Calculations with LAK in VASP are used to find the biaxial strain in the (0001) plane at which the minimum direct gap of Si11Sn (R3) comes to 0.752 eV, allowing a deviation of 0.040 eV. These calculations start from structures that had been relaxed with LDA. Only the settings 0, +1.5, +3 and +4.5 % are accessible to calculation.

The search begins at 0 %, where the value obtained is 1.593 eV.

The first run used a setting at one end of the available range, and its result was too high. Only settings on one side therefore remain, and the next run uses +3 %, which gives 1.066 eV.

A linear estimate from the last two results places the target near +4.8 %. The run is therefore made at +4.5 %, the closest setting available, and yields 0.730 eV.

This result agrees with the target of 0.752 eV within the tolerance, and the search ends after three runs.